Which of 10 films with (11-20) faces has an ionisation energy of 5.465 eV, within 0.040 eV? Calculations in Quantum ESPRESSO 7.5 with PBE answer this, one candidate after another. All structures had already been relaxed with PBEsol. This is a different method from the one used for the values. For each candidate, earlier calculations provide the band gap. The table collects these values.

| candidate | crystal structure | film | band gap (eV) |
|---|---|---|---|
| CaPbTeSe(11-20) | – | 9 Å, Se at the surface | 1.5 |
| AlAs(11-20) | wurtzite | 10.0 Å | 1.5 |
| Zn2TeS(11-20) | P3m1 | 8.1 Å | 2.0 |
| SiGe2Sn(11-20) | R3m | 6.2 Å, H-capped | 1.3 |
| InAlN2(11-20) | R3m | 9.9 Å | 0.9 |
| MgZnCd2S4(11-20) | P3m1 | 10.0 Å | 2.1 |
| Sn2TeSe(11-20) | R-3m | 8.7 Å | 0.6 |
| TlSbPBr(11-20) | R3m | 7.9 Å | 1.1 |
| Mg5Zn3Hg2O10(11-20) | – | 8 Å, Hg at the surface | 1.7 |
| Pb2TeS(11-20) | R-3m | 8.7 Å | 1.1 |

Within films with (11-20) faces, crystals with a larger band gap mostly show a higher ionisation energy. This comes from earlier results. It guides which candidate we try. Pb2TeS(11-20) is the first candidate. It gives an ionisation energy of 4.681 eV. This is below the target. A larger band gap should help. Mg5Zn3Hg2O10(11-20) has a band gap of 1.7 eV, and its result is 4.923 eV. The value is too low. We therefore choose a crystal with a larger band gap. That crystal is MgZnCd2S4(11-20), with 2.1 eV. It gives 6.000 eV. By a straight line through the last two results, the target lies near a band gap of 1.9 eV. We take Zn2TeS(11-20), whose band gap of 2.0 eV is closest among those left. It gives 5.446 eV. The result lies within the tolerance. So this is the crystal sought.